For VAlO4 (P-42_1m), we search for the pressure that brings the lattice parameter a to 4.5786 Å. A result within 0.0040 Å counts as a match. The method is MACE-MPA-0, and the program is MACE 0.3.16. Only the following settings are possible for the runs: 0, 4, 8, 12 and 16 GPa.

We begin with a run at 0 GPa. It gives 4.6094 Å. The value so far is too high. We know that pressure usually shortens the lattice parameters. So the next run used 4 GPa. It gave 4.5900 Å. The last two runs give a linear estimate of about 6.4 GPa. The nearest available setting is 8 GPa. It gives 4.5711 Å. 4 GPa and 8 GPa are neighbouring settings. Their results enclose the target of 4.5786 Å. Still, both miss the tolerance. The nearer result is for 8 GPa, at 4.5711 Å. A straight line between them meets the target at about 6.4 GPa.